### The density of crystals that contain tin: finding a match to a target

The target is a density of 4.49 g/cm³, within 0.06 g/cm³, among 12 crystals that contain tin. Each candidate is calculated separately with GFN1-xTB in tblite 0.8.0. The candidates and their known mean atomic mass are as follows:

<table>
<tr><th>candidate</th><th>mean atomic mass (u)</th></tr>
<tr><td>Si9GeSn6 (R3m)</td><td>65</td></tr>
<tr><td>Si5Ge4Sn3 (P31m)</td><td>66</td></tr>
<tr><td>Si2Ge9Sn (Cm)</td><td>69</td></tr>
<tr><td>Si6Ge5Sn (Cm)</td><td>54</td></tr>
<tr><td>Ge5Sn (P2_1)</td><td>80</td></tr>
<tr><td>Si2GeSn (Fmm2)</td><td>62</td></tr>
<tr><td>SiSn (P-6m2)</td><td>73</td></tr>
<tr><td>Ge2Sn (C2/m)</td><td>88</td></tr>
<tr><td>Si3Sn2 (Cm)</td><td>64</td></tr>
<tr><td>Si5Ge2Sn3 (R3m)</td><td>64</td></tr>
<tr><td>Ge2Sn (Imma)</td><td>88</td></tr>
<tr><td>Ge5Sn3 (Pmm2)</td><td>90</td></tr>
</table>

For crystals that contain tin, earlier results link a higher mean atomic mass to a higher density in most cases, which guides the choice of candidate.

Calculated first, Si5Ge4Sn3 gives 4.31 g/cm³. The value is too low, so SiSn is tried next for its higher mean atomic mass of 73 u. It gives 4.45 g/cm³. This crystal is the one looked for, found after two runs.